Sifting through crystals that contain oxygen for a given band gap

Among 10 crystals that contain oxygen, the aim is one with a band gap of 4.62 eV, give or take 0.20 eV. The band gap is calculated with PBE+D3 in GPAW for one candidate after another. The atoms sit where a prior relaxation with PBEsol placed them.

For every candidate, the mean atomic mass is known in advance, as follows.

| candidate | structure | mean atomic mass (u) |
|---|---|---|
| Mg4ZnCdO6 | P1 | 31 |
| SiO2 | P2_13 | 20 |
| LaLuMgO4 | I4mm | 57 |
| AlAsO4 | I-4 | 28 |
| Mg2ZnHgO4 | P4mm | 47 |
| Cd2H2BrClO2 | P3m1 | 47 |
| ZnGa2O4 | spinel | 38 |
| SiO2 | P6_222 | 20 |
| In2AgAuO4 | P-6m2 | 75 |
| LiInO | C2/m | 46 |

A useful pattern holds for crystals that contain oxygen in earlier results: a higher mean atomic mass mostly comes with a smaller band gap. The search starts with In2AgAuO4, which gives 0.00 eV. Below the target, then. Next in line is ZnGa2O4, chosen for its lower mean atomic mass of 38 u, and it gives 2.59 eV. To bring the value up, a crystal with a lower mean atomic mass is chosen: SiO2 (P2_13), at 20 u. It gives 6.10 eV. A linear estimate aims at a mean atomic mass of about 28 u, and AlAsO4, at 28 u, is the nearest candidate remaining. It gives 4.48 eV. This is the crystal the search was looking for, found after four runs.